Among 12 crystals that contain zinc, I looked for a minimum direct gap of 2.578 eV to within 0.100 eV, calculating one candidate at a time with PBEsol in VASP.

I started from earlier calculations, which provide the volume per atom of every candidate, as listed below.

```
candidate,structure,volume per atom (Å³)
ZnF2,P4_2/mnm,11.660
ZnSnO2,Pm,14.882
Zn2GeO3,Cm,12.465
ZnAg2HgAs2S6,P1,20.861
Zn2Cd3TeS4,I-4m2,24.036
Mg5ZnSe6,C2/m,19.926
ZnCd3Te4,P3m1,32.631
MgZnGe2O6,C2/c,11.062
Zn2Be3Cd2Te7,R3m,27.059
ZnBe3Se2S2,R3m,16.834
SrZn3O4,R-3m,11.253
Mg3ZnO4,Pm-3m,9.447
```

To pick the next candidate, I leaned on a pattern seen in earlier results for crystals that contain zinc: where the volume per atom is larger, the minimum direct gap is mostly smaller. First up is SrZn3O4, with a minimum direct gap of 1.470 eV. Since the value is too low, I chose Mg3ZnO4, with a volume per atom of 9.447 Å³, which is smaller. The result is 3.357 eV. A linear estimate points to a volume per atom of roughly 10.193 Å³. Among the remaining crystals, MgZnGe2O6 is closest at 11.062 Å³, and its result is 2.558 eV. That value is what I was looking for, so the search ends with this crystal.